# Protocol: finding a chosen longitudinal speed of sound within a set of crystals that contain aluminium

Out of 12 crystals that contain aluminium we seek one whose longitudinal speed of sound is 6.7 km/s to within 0.1 km/s, computing the longitudinal speed of sound for one candidate at a time with MACE-MPA-0 in MACE.

As a guide, the mean atomic mass of each candidate, already known, is listed in the following table.

| candidate | mean atomic mass (u) |
|---|---|
| Al2CoRu (I4_1/amd) | 53 |
| AlInO3 (R3m) | 38 |
| Al2Ga4As5P (P1) | 62 |
| TaAlWC (R3m) | 101 |
| ScAl2BiO6 (P-3m1) | 40 |
| AlGa4As4P (Imm2) | 64 |
| NbAl5Pt2 (I4/mmm) | 77 |
| V2ZnAl5 (Cmmm) | 38 |
| AlIn3SbAsP2 (Cm) | 79 |
| Al2Ga4As3P3 (P1) | 54 |
| AlGaPN (Pm) | 35 |
| Al3In2SbAs4 (Cm) | 73 |

A guide for the search comes from earlier results for crystals that contain aluminium. Within this group, a higher mean atomic mass mostly goes with a lower longitudinal speed of sound.

1. Starting with AlGa4As4P, the calculated longitudinal speed of sound is 5.2 km/s.
2. Since the value is too low, the next crystal should have a lower mean atomic mass. The choice is AlGaPN, at 35 u, and it yields 6.7 km/s.

The result matches the target of 6.7 km/s within the tolerance, and this crystal is the one sought. The search ends after two runs.